At which share of Pt replaced by Pd does the lattice parameter b of Pt2Mo (Immm) come to 8.3192 Å, within 0.0040 Å? Calculations with EAM in LAMMPS are used to answer this. The available settings are limited to 0, 37.5, 62.5 and 87.5 %.

The first run, at 87.5 %, gives 8.3951 Å.

The first run used the setting at one end of the range. Its value was too high. Only settings on one side are left, so 37.5 % is next. It gives 8.3553 Å.

The change was in the right direction but too small. A run further on, at 0 %, gives 8.3186 Å.

This meets the target within the tolerance. The search ends after three runs.

An interpolation between the runs puts the exact value of 8.3192 Å at about 0.6 %.